The question for Sr2ZrTiO6 (P4/mmm) is at which pressure its band gap reaches 1.87 eV, within 0.01 eV. I am answering it with PBE calculations in CP2K. Before these calculations, the structures had been relaxed with PBEsol. For this question I am limited to the settings 0, 1.5, 3 and 6 GPa, and I cannot place runs between them.

At 0 GPa I get 1.83 eV.

First run: extreme setting, value too low. Remaining settings lie on one side. Run at 3 GPa gives 1.87 eV. This is within the tolerance, so I stopped the search after two runs.